Our aim is to find the strain along [001] under uniaxial stress at which VWN2 (Pmm2) has a volume per atom of 9.450 Å³, within 0.007 Å³. To this end we carry out a series of PBE calculations in GPAW 26.7.0. The only settings at which we can run the calculation are -2.4, -1.6, -0.8 and 0 %.

The search opens with a run at 0 %, which gives 9.543 Å³. To correct a value that is too high, we use the fact that stretching a crystal usually gives it more volume. It points to -1.6 % as the next setting, for which we find 9.449 Å³. The result therefore lies close enough to the target of 9.450 Å³, and we stop after two runs. If we interpolate between the runs, the value of exactly 9.450 Å³ corresponds to about -1.583 %.